Tuning the Fermi velocity of AuSn (NiAs type) by biaxial strain in the (0001) plane

Target: a Fermi velocity of 13.053 ×10⁵ m/s for AuSn (NiAs type), with a tolerance of 0.020 ×10⁵ m/s. The setting to vary is the biaxial strain in the (0001) plane, and the calculations use HSE06 in VASP. Only the settings -2, -1, 0, +1 and +2 % are available, so the search is limited to these values.

We start at 0 % and get 13.108 ×10⁵ m/s.

That is too high. One run does not show which way to go, so a second run follows at +2 %. It gives 13.150 ×10⁵ m/s.

Following a straight line through the two latest results, the target should lie near -2.6 %. The run at -2 %, the nearest setting, gives 12.860 ×10⁵ m/s.

With -2 % and 0 % on either side of the target, we try -1 % in between and get 13.009 ×10⁵ m/s.

No setting meets the tolerance. The target 13.053 ×10⁵ m/s falls between -1 % and 0 %, two neighbouring settings, and the closer of the two is -1 % at 13.009 ×10⁵ m/s. Interpolating linearly between them gives about -0.6 %.